### Minimum direct gap of ScAlN2 (R3m) as a function of pressure

We search for the pressure that brings the minimum direct gap of ScAlN2 (R3m) to 3.144 eV ± 0.004 eV, using PBEsol in GPAW. Only 0, 4, 8 and 16 GPa can be used as settings for the runs.

At 16 GPa, the first calculation yields 3.183 eV. Since the first run, at the extreme setting, came out too high, the search can only move in one direction. 4 GPa comes next and gives 3.121 eV. A straight line through the two latest results crosses the target at roughly 8.5 GPa. With 8 GPa as the nearest available setting, the run gives 3.143 eV. With the result this close to 3.144 eV, within the tolerance, no further runs are needed. The search took three runs.

The table gives every run in the order of execution.

| pressure (GPa) | minimum direct gap (eV) |
|---|---|
| 16 | 3.183 |
| 4 | 3.121 |
| 8 | 3.143 |